Our target is a mean nearest-neighbour distance of 2.601 Å for GaInSbAs (P3m1), within 0.001 Å, and the setting to vary is the biaxial strain in the (0001) plane. Each run is a PET-OMAD-S calculation in UPET 0.3.1. Only certain settings are open to the calculations here, namely -0.75, 0, +0.75 and +1.5 %.

At 0 %, the starting point, the result is 2.596 Å.

So far the value is too low. Since stretching a crystal usually moves its atoms apart, the next setting to try is +1.5 %, which gives 2.605 Å.

A linear estimate from the last two runs points to roughly +0.83 %, so the next run is at +0.75 %, the nearest available, giving 2.601 Å.

Close enough to the target of 2.601 Å, that result ends the search.